## Selecting from crystals that contain silicon by minimum direct gap

The question is which of 12 crystals that contain silicon reaches a minimum direct gap of 1.8 eV, with a tolerance of 0.2 eV. PW91 calculations in FLEUR MaX-R8.1 test one candidate at a time. The structures used here had earlier been relaxed with PBEsol. The mean atomic mass of each candidate is already known:

| candidate | mean atomic mass (u) |
|---|---|
| HfSiO4 (Cmmm) | 45.1 |
| SnSiO4 (P-4m2) | 35.1 |
| MgSiO3 (Pnma) | 20.1 |
| ZrSiC2 (P6_3mc) | 35.8 |
| SiGe3O8 (Immm) | 31.2 |
| CrSi2 (P6_422) | 36.1 |
| FeSi (P2_13) | 42.0 |
| Si7Sn (P-4m2) | 39.4 |
| SiO2 (I-42d) | 20.0 |
| RuSi (P2_13) | 64.6 |
| Si3N4 (Fd-3m) | 20.0 |
| SiGe (P6_3mc) | 50.4 |

Within crystals that contain silicon, mean atomic mass and minimum direct gap mostly move in opposite directions in earlier results, with a higher mean atomic mass giving a smaller minimum direct gap. This guides which candidate comes next.

First up is ZrSiC2, with a result of 0.7 eV.

Since the value is too low, SiGe3O8 follows, with its lower mean atomic mass of 31.2 u. The result is 2.3 eV.

A straight line through the last two results puts the target at a mean atomic mass of about 32.6 u. Of those left, SnSiO4 comes nearest (35.1 u), and it gives 1.8 eV.

This crystal is the one that was looked for, so the search ends here.